A screen of crystals of space group R-3c that contain oxygen for a chosen lattice parameter a

Which of 8 crystals of space group R-3c that contain oxygen has a lattice parameter a of 4.484 Å, within 0.030 Å? The lattice parameter a is calculated for one candidate at a time with WC in GPAW. For all candidates, the mean atomic mass is known in advance, as given in the following table.

| candidate | mean atomic mass (u) |
|---|---|
| AlBO3 | 17 |
| TeO3 | 44 |
| Ga2O3 | 37 |
| ScGaO3 | 33 |
| InBO3 | 35 |
| LuGaO3 | 59 |
| GaBO3 | 26 |
| ZnCO3 | 25 |

In crystals of space group R-3c that contain oxygen, as earlier results show, those with a higher mean atomic mass mostly also have a larger lattice parameter a. The search is directed accordingly.

A first calculation for ZnCO3 yields 4.653 Å. With the result above the target, we continue with AlBO3, whose mean atomic mass is lower at 17 u. It gives 4.484 Å. This value agrees with the target of 4.484 Å within the tolerance, so this crystal is the one looked for.